Looking through films with (100) faces that contain germanium for a given work function

Among 11 films with (100) faces that contain germanium, one is sought whose work function is 4.27 eV within 0.04 eV. Calculations with PBE in the unnamed plane-wave code are run on one candidate after another.

We have the mean nearest-neighbour distance for all candidates from earlier calculations. They are listed here.

<table>
<tr><th>candidate</th><th>crystal structure</th><th>film</th><th>mean nearest-neighbour distance (Å)</th></tr>
<tr><td>Zr2Ni5Pd5Si5Ge3(100)</td><td>–</td><td>8 Å, Zr at the surface</td><td>2.3938</td></tr>
<tr><td>Mn3Fe3Ge8Pb4(100)</td><td>–</td><td>9 Å, Pb at the surface</td><td>2.5275</td></tr>
<tr><td>NiRuGe2(100)</td><td>P2_1</td><td>9.5 Å</td><td>2.4311</td></tr>
<tr><td>SiGe2Pb(100)</td><td>Pmn2_1</td><td>6.3 Å</td><td>2.5063</td></tr>
<tr><td>NiPdGe2(100)</td><td>Pmn2_1</td><td>3.6 Å</td><td>2.4781</td></tr>
<tr><td>TiNiGe2(100)</td><td>Pmn2_1</td><td>9.8 Å</td><td>2.4816</td></tr>
<tr><td>LaIrGe3(100)</td><td>I4mm</td><td>6.7 Å</td><td>2.5954</td></tr>
<tr><td>Cu2GeSe3(100)</td><td>Imm2</td><td>6.1 Å</td><td>2.3791</td></tr>
<tr><td>TaWSi2Ge2(100)</td><td>C2/m</td><td>12.3 Å</td><td>2.6397</td></tr>
<tr><td>Ti2Pt6Si3Ge(100)</td><td>–</td><td>8 Å, Ti at the surface</td><td>2.4788</td></tr>
<tr><td>YNi2Ge2(100)</td><td>I4/mmm</td><td>4.1 Å</td><td>2.3982</td></tr>
</table>

Earlier results for films with (100) faces that contain germanium show that those with a larger mean nearest-neighbour distance mostly have a smaller work function. We use this to choose the next candidate.

The first candidate is Ti2Pt6Si3Ge(100). Its work function comes out at 4.57 eV.

Since the result is too high, we turn to Mn3Fe3Ge8Pb4(100), which has a larger mean nearest-neighbour distance (2.5275 Å). It gives 3.83 eV.

By a linear estimate, the target needs a mean nearest-neighbour distance of about 2.4985 Å. Among the remaining crystals, SiGe2Pb(100) is closest at 2.5063 Å. Its result is 4.15 eV.

Drawing a straight line through the last two results, the target should lie near a mean nearest-neighbour distance of 2.4984 Å. The closest remaining candidate is TiNiGe2(100) (2.4816 Å), which gave 4.26 eV.

That fits the target of 4.27 eV. The crystal is found after four runs.